# Finding the strain along [111] under uniaxial stress that gives BaSrTi2O6 (Fm-3m) the wanted band gap

Calculations with VASP at the BLYP level are employed to determine the strain along [111] under uniaxial stress at which the band gap of BaSrTi2O6 (Fm-3m) equals 1.640 eV within 0.009 eV. The geometries entering these calculations stem from an earlier relaxation with PBEsol. It should be kept in mind that the available settings are limited to -4.5, -3, -1.5 and 0 %.

The opening run is made at 0 % and returns 1.820 eV.
A value that is too high at the very end of the range leaves only the settings on one side to be tried, and the search accordingly moved to -1.5 %, where the result was 1.771 eV.
A linear estimate based on the two latest runs gives roughly -5.5 %, and the calculation at the closest available setting, -4.5 %, returns 1.642 eV.
Since this meets the target of 1.640 eV within the tolerance, the search ended here, having required three runs in all.

Taken together, these calculations are summarized below in the order in which they were made.

| strain (%) | band gap (eV) |
|---|---|
| 0 | 1.820 |
| -1.5 | 1.771 |
| -4.5 | 1.642 |